We want the density of states near the Fermi level of Al3AsN2 (I-4m2) to come to 0.080 states/eV per atom, give or take 0.005 states/eV per atom, and we look for the biaxial strain in the (001) plane that does this. Each run is a PBEsol calculation in the unnamed code. Only -1.5, -0.75, 0, +0.75 and +1.5 % can be chosen as settings for a run.

At 0 %, the starting point, the result is 0.107 states/eV per atom. The value is above the target, but one run does not show the direction. So we try +1.5 %, which gives 0.064 states/eV per atom.

Drawing a straight line through the last two points, we expect the target at about +0.94 %. At +0.75 %, the nearest setting we can use, the result is 0.080 states/eV per atom. This matches the target of 0.080 states/eV per atom within the tolerance, so the search stops after three runs.

For reference, all of these runs are collected here in the order they were carried out.

| strain (%) | DOS within 0.2 eV of the Fermi level (states/eV per atom) |
|---|---|
| 0 | 0.107 |
| 1.5 | 0.064 |
| 0.75 | 0.080 |